Screening crystals that contain magnesium for a prescribed band gap

The question to be answered is which of 10 crystals that contain magnesium has a band gap of 4.7 eV, within 0.1 eV. The band gap is calculated for one candidate at a time with PBE0 in VASP. The crystal structures had been relaxed with r2SCAN before these calculations were made.

Below, each candidate is listed together with its known mean atomic mass.

| candidate | structure | mean atomic mass (u) |
|---|---|---|
| Li4Mg2Sn2SeS7 | P1 | 39 |
| MgHgSe2 | P6_3mc | 96 |
| Mg2Ge | antifluorite | 40 |
| Li2MgSnSe4 | Pc | 59 |
| Sr2MgWO6 | P4/mcc | 48 |
| Mg5SeS4 | I-4m2 | 33 |
| MgMnTeSe | Pmm2 | 71 |
| MgSiSbAs | I2_12_12_1 | 62 |
| Mg2ZnCd2HgTe6 | C2 | 109 |
| MgZn2CdO4 | P1 | 41 |

For crystals that contain magnesium, earlier results indicate that the band gap is mostly smaller where the mean atomic mass is higher. This trend is used in choosing the next candidate.

The first candidate chosen is MgMnTeSe. Its band gap is calculated as 3.3 eV. This is too low, so a crystal with a lower mean atomic mass is taken next: Li4Mg2Sn2SeS7, whose mean atomic mass is 39 u. It gives 4.2 eV. As the result is too low, Mg5SeS4 is taken next, its mean atomic mass of 33 u being lower. The calculation gives 4.7 eV. This crystal meets the target within the tolerance, and no further candidates are examined after three runs.